For 13 crystals of three elements, the aim was to find one with a mean nearest-neighbour distance of 1.77 Å, within 0.05 Å. The mean nearest-neighbour distance was obtained one candidate at a time, with PET-OMat-S in UPET 0.3.1.

The candidates are listed below together with their mean atomic mass, known from before.

| candidate | mean atomic mass (u) |
|---|---|
| LuPtSb (half-Heusler) | 164 |
| Zn2SiO4 (I-42d) | 32 |
| Sn2TeSe (P4/nmm) | 111 |
| La2TeS2 (P-3m1) | 94 |
| Ba3B2N4 (P2_12_12_1) | 54 |
| BaNi2Ge2 (I4/mmm) | 80 |
| MgZn2Te3 (Cmc2_1) | 90 |
| LiBiSe2 (R-3m) | 93 |
| Zn3Cd3P4 (P-42m) | 66 |
| NbInNi2 (P4/mmm) | 81 |
| Ga6CoCu (P-6m2) | 68 |
| Cd3CoS4 (Amm2) | 66 |
| HfMn6Sn6 (P6/mmm) | 94 |

The candidates were chosen with the help of earlier results for crystals of three elements, in which a higher mean atomic mass mostly goes together with a larger mean nearest-neighbour distance. The search was started with MgZn2Te3, which gave 2.70 Å. To bring the result down, Zn2SiO4 was taken next, as its mean atomic mass of 32 u is lower. It gave 1.75 Å. The tolerance is met, so this is the crystal that was being looked for.